# Progress on adjusting biaxial strain in the (001) plane to bring the volume per atom of Ba2SnPbO6 (P4/mmm) to a target value

We want to find the biaxial strain in the (001) plane at which the volume per atom of Ba2SnPbO6 (P4/mmm) comes to 14.872 Å³, to within 0.030 Å³, using PBEsol calculations in VASP 6.6.1. The calculations can be done at -2.25, -1.5, -0.75 and 0 % and at no other settings.

The first run, at 0 %, gives 14.960 Å³. Our current value was too high. Physics helps here: stretching a crystal usually gives it more volume. That fixes the side of the next setting, -1.5 %, and the run there gave 14.640 Å³. Taking a straight line through the last two runs, we expect the target near -0.41 %. The run at -0.75 %, the nearest setting available, gives 14.798 Å³. No available setting meets the tolerance. The neighbours -0.75 % and 0 % bracket the target of 14.872 Å³, yet both miss it. Of the two, -0.75 % comes closest with 14.798 Å³, and interpolating linearly between them puts the target near -0.41 %.

All runs mentioned above appear in the table below, in the same order in which they were made.

| strain (%) | volume per atom (Å³) |
|---|---|
| 0 | 14.960 |
| -1.5 | 14.640 |
| -0.75 | 14.798 |